Finding a crystal with a chosen band gap among crystals of space group C2/m that contain oxygen

Which of 11 crystals of space group C2/m that contain oxygen has a band gap of 3.42 eV, within 0.10 eV? We calculate the band gap for one candidate at a time. Each run uses WC in FLEUR. Structure relaxation was done separately, with r2SCAN.

The mean atomic mass is already known for each candidate. The table lists it.

| candidate | mean atomic mass (u) |
|---|---|
| ScAl2Ag3O6 | 43 |
| V2Zn2O7 | 31 |
| HfTa3O8 | 71 |
| Si3GeO8 | 24 |
| Sc2AlAg3O6 | 45 |
| Si3SnO8 | 28 |
| In2O3 | 56 |
| HfTi3O8 | 38 |
| SiGe3O8 | 31 |
| Co3PdPt2O6 | 64 |
| HfCdO3 | 68 |

The choice is guided by earlier results for crystals of space group C2/m that contain oxygen. In those, the mean atomic mass and the band gap mostly move in opposite directions. A higher mean atomic mass therefore points to a smaller band gap. We start with Si3GeO8. The result is 4.02 eV. This is too high. So we pick a crystal with a higher mean atomic mass: V2Zn2O7, with 31 u. It gives 1.99 eV. The last two results give a linear estimate. The target should lie at a mean atomic mass of about 26 u. Among those left, Si3SnO8 is closest at 28 u. It yields 3.47 eV. The tolerance is met. We have found the crystal we were looking for.